Tuning the lattice parameter a of TeO3 (R-3c) through the pressure

At which pressure does the lattice parameter a of TeO3 (R-3c) reach 4.76 Å, within 0.01 Å? We answer this with PBE calculations in VASP 6.6.1. Runs are only possible at the following settings: 0, 5, 10 and 15 GPa.

The search begins at 0 GPa, with a result of 5.05 Å. It is well established that pressure usually shortens the lattice parameters. With the current value too high, the sensible next choice is 10 GPa, and it yields 4.83 Å. A linear estimate from the last two results puts the target near 13.2 GPa. We therefore run at 15 GPa, the closest available setting, and obtain 4.76 Å. That is within the tolerance, so the search stops here.